This experiment searches 8 crystals of space group P-62m that contain silicon for a maximum zone-centre phonon frequency without LO shift of 455 cm⁻¹, with a tolerance of 4 cm⁻¹. The maximum zone-centre phonon frequency without LO shift of each candidate is obtained separately with PET-OMAD-S in UPET. For each candidate the mean atomic mass is known in advance. The table gives these values.

| candidate | mean atomic mass (u) |
|---|---|
| Pt6Si2Ge | 144.36 |
| Pt6Si2Sn | 149.48 |
| NbMoSi | 72.31 |
| HfMoSi | 100.84 |
| PdPtSi | 109.86 |
| TiPt6Si2 | 141.61 |
| Pt6Si2Pb | 159.32 |
| TaMoSi | 101.66 |

Earlier results for crystals of space group P-62m that contain silicon show that those with a higher mean atomic mass mostly have a lower maximum zone-centre phonon frequency without LO shift. This guides the choice of candidates. The first candidate is TiPt6Si2, and its maximum zone-centre phonon frequency without LO shift comes out at 346 cm⁻¹. Since the value lies below the target, NbMoSi is chosen for its lower mean atomic mass of 72.31 u. Its result is 453 cm⁻¹. The crystal sought has thus been found, and the search is complete.